At what pressure does the density of Mn3CdTe4 (P-3m1) come to 6.91 g/cm³, within 0.03 g/cm³? To answer this, we ran calculations with PBE in SIESTA at a sequence of settings. The calculations could only be carried out at 0, 1.5, 3, 4.5 and 6 GPa, so the answer has to be read from these settings.

At 0 GPa, the first calculation returned 6.39 g/cm³. Since pressure raises the density, and the value found so far was too low, the search shifted to 3 GPa, where the result was 6.73 g/cm³. From a linear estimate based on the last two runs we expected the target at about 4.6 GPa, so we ran at 4.5 GPa, the closest setting available, and obtained 6.91 g/cm³. Since this is within the tolerance, the search was complete.